### Finding a chosen volume per atom among crystals of space group P4/nmm that contain sulfur

Which of 8 crystals of space group P4/nmm that contain sulfur has a volume per atom of 21.137 Å³, within 0.500 Å³? The volume per atom is calculated for one candidate at a time. The calculations use r2SCAN+rVV10 in the unnamed code.

The mean atomic mass is already available for all candidates. The table gives it.

| candidate | mean atomic mass (u) |
|---|---|
| SnSO | 55.6 |
| GeSO | 40.2 |
| PbSO | 85.1 |
| LaBiS2O | 85.6 |
| AgPbSBr | 106.8 |
| Cd2SeS | 84.0 |
| FeS | 44.0 |
| Pb2SeS | 131.4 |

Among crystals of space group P4/nmm that contain sulfur, a higher mean atomic mass mostly goes with a larger volume per atom. Earlier results show this. We use it to pick the next candidate.

The search begins with LaBiS2O. The volume per atom is 22.706 Å³.

Too high. The next candidate needs a lower mean atomic mass. That is Cd2SeS, at 84.0 u. Its result is 21.334 Å³.

That is close enough to 21.137 Å³. So this crystal is the answer. It took two runs.